**A hunt through films with (100) faces for a given ionisation energy**

There are 8 films with (100) faces to choose from. We want one with an ionisation energy of 6.5 eV, give or take 0.1 eV. Each candidate is calculated in turn with HSE06@PBE in GPAW. The structures themselves were not relaxed here. That was done before, with PBEsol.

Earlier calculations give the band gap of each candidate. The table lists them.

```
candidate       crystal structure    film  band gap (eV)
ZrO2(100)                P4_2/nmc  10.8 Å          5.371
Ga3AsP2(100)               Cmc2_1  17.5 Å          1.900
PbCl2(100)                   Pnma  11.3 Å          3.868
Na5Br2Cl3(100)               C2/m   4.5 Å          5.757
BaZnAsF(100)               P4/nmm   6.3 Å          1.261
CdPb3Te4(100)                C2/m  14.6 Å          1.149
Zn2HgSe3(100)                Imm2   6.1 Å          2.337
GaAlN2(100)                Pmn2_1   9.4 Å          3.746
```

Earlier results for films with (100) faces show a pattern. Those with a larger band gap mostly have a higher ionisation energy. This guides the choice of the next candidate.

The first candidate is BaZnAsF(100). Its ionisation energy comes out at 3.9 eV. The result is below the target. We turn to a crystal with a larger band gap: ZrO2(100), at 5.371 eV. Its result is 7.0 eV. To bring the value down, we need a smaller band gap. PbCl2(100) has 3.868 eV and gives 6.5 eV. The result is within the tolerance of the target value. This crystal is the answer.